I am searching 10 crystals that contain gallium for a minimum direct gap of 2.9 eV, within 0.1 eV, calculating one candidate at a time with GLLB-SC in GPAW. All geometries come from an earlier relaxation with r2SCAN. For each candidate I already have the mean atomic mass:

| candidate | mean atomic mass (u) |
|---|---|
| Al2GaAsP2 (Imm2) | 43 |
| GaAlN2 (Cm) | 31 |
| GaN (rock salt) | 42 |
| AlGa3As2P2 (Cm) | 56 |
| GaAlAs2 (Cm) | 62 |
| ZnGa2S4 (I-42m) | 48 |
| GaAgTe2 (I-42d) | 108 |
| GaBAs2 (R3m) | 58 |
| GaCuS2 (I-42d) | 49 |
| AlGaIn2N4 (Pm) | 48 |

Among crystals that contain gallium, a higher mean atomic mass has mostly gone with a smaller minimum direct gap in earlier results, so I let that guide the choice. The first candidate is GaBAs2, and its minimum direct gap comes out as 0.6 eV. That falls short, so I went to a lower mean atomic mass with GaAlN2 (31 u): 4.6 eV. By a straight line through the last two points, the target lies at a mean atomic mass of about 42 u. Of the candidates left, GaN is closest with 42 u. It gives 3.3 eV. The last two results point, along a straight line, to a mean atomic mass near 45 u. I ran Al2GaAsP2, whose mean atomic mass is 43 u, and got 2.7 eV. The search turns up nothing further. What I have so far, together with the rule behind the search, places the wanted mean atomic mass between 42 u and 43 u. I have no untried candidate in that range. My closest result remains 2.7 eV, for Al2GaAsP2.